At which biaxial strain in the (0001) plane does GaBN2 (P3m1) have a density of 5.345 g/cm³? We accept a deviation of 0.020 g/cm³. The calculations use MACE-MPA-0 in MACE 0.3.16. Pick the setting from this list: -2, -1, 0, +1 and +2 %. Other values cannot be run.

The search starts at +1 %, with a result of 5.098 g/cm³. The current value is too low. Because stretching a crystal usually lowers its density, the next setting is -1 %. This run gives 5.264 g/cm³. A linear estimate from the last two runs gives about -2.0 %. The nearest setting available is -2 %. There we get 5.353 g/cm³. We are close enough to 5.345 g/cm³ now, so we stop. In total we made three runs.